# Finding a target density among crystals that contain oxygen

I looked among 12 crystals that contain oxygen for a density of 5.25 g/cm³, within 0.20 g/cm³. The density was calculated for one candidate after another, with PBE in VASP. For all candidates, the mean atomic mass was known beforehand. It is listed here.

| candidate | structure | mean atomic mass (u) |
|---|---|---|
| NaAlSiO4 | P6_3 | 20.3 |
| SmH3O3 | P6_3/m | 28.8 |
| La2LuAlO6 | P3m1 | 57.6 |
| LuScAlInO6 | R3 | 45.8 |
| K2SiO3 | C2/c | 25.7 |
| Mg4Zn3O7 | R3m | 29.0 |
| Li4Hf2SiGeO10 | P-4m2 | 35.9 |
| LaFeO3 | Pnma | 48.6 |
| MgSnO2 | P-6m2 | 43.8 |
| ZrSiPb2O6 | Amm2 | 63.0 |
| NdRuO3 | cubic perovskite | 58.7 |
| LaY2AlO6 | Cm | 44.0 |

For crystals that contain oxygen, earlier results indicate that a higher mean atomic mass mostly goes with a higher density, and I chose the candidates with this in mind. For the first candidate, K2SiO3, the density is 2.25 g/cm³. That is too low, so I turned next to a crystal with a higher mean atomic mass: LaFeO3, whose mean atomic mass is 48.6 u. It gives 6.80 g/cm³. A straight line through the last two results puts the target at a mean atomic mass of about 40.8 u. Of the remaining candidates, MgSnO2 comes closest (43.8 u), and it gives 4.55 g/cm³. A straight line through the last two results puts the target at a mean atomic mass of about 45.3 u. Of the remaining candidates, LuScAlInO6 comes nearest, at 45.8 u. It gives 5.91 g/cm³. That is too high, so I turned next to a crystal with a lower mean atomic mass: LaY2AlO6, whose mean atomic mass is 44.0 u. It gives 5.17 g/cm³. This crystal meets the target of 5.25 g/cm³, and I ended the search here.